Using SIESTA at the revPBE+D3(BJ) level, I search for the strain along [010] under uniaxial stress that brings the volume per atom of Zn3TeSeS (Cm) to 23.34 Å³, with a tolerance of 0.01 Å³. For this question I was limited to -2.4, -1.6, -0.8 and 0 %.

I start at 0 % and obtain 23.55 Å³. At this point my result was too high. It is known that stretching a crystal usually gives it more volume, so the next setting I chose was -0.8 %, and it yielded 23.49 Å³. Following a straight line through the last two runs, the target should lie near -2.80 %. The nearest available setting, -2.4 %, gives 23.35 Å³. This is close enough to 23.34 Å³ to meet the tolerance, and I stopped there.